## The pressure at which MgS (rock salt) reaches the wanted volume per atom

To find the pressure at which MgS (rock salt) has a volume per atom of 15.97 Å³ (within 0.09 Å³), I did a series of PBEsol runs with VASP 6.6.1. We can run at 0, 3, 6, 9 and 12 GPa, but not at anything in between or beyond those.

The first run, at 12 GPa, gave 15.41 Å³.

So far the value had come out too low. As pressure lowers the volume per atom, the sensible next step was 6 GPa, and that run gave 16.24 Å³.

Going by a straight line through the two most recent runs, the target should lie near 8.0 GPa. I used the nearest available setting, 9 GPa, which gave 15.80 Å³.

None of the available settings gets within the tolerance. The target of 15.97 Å³ sits between the results for 6 GPa and 9 GPa, adjacent settings, and the better of them is 9 GPa with 15.80 Å³. A linear interpolation suggests the target would be reached at about 7.8 GPa.